Problem: at which strain along [100] under uniaxial stress does the uniaxial stress of HfTi2NbO8 (Cmm2) reach −2.9 GPa, within 0.6 GPa? We answer this with calculations using MACE-MPA-0 in MACE 0.3.16. Only the settings -2, -1, +1 and +2 % are available for the calculations.

We begin at +2 %. The result is 5.6 GPa. We have a value that is too high. It is known that more stretching needs more tensile stress. That points the search toward −1 %. With −1 % we obtain −3.0 GPa. The tolerance is met. The search took two runs. Interpolation between the calculated points gives about −0.97 % for exactly −2.9 GPa.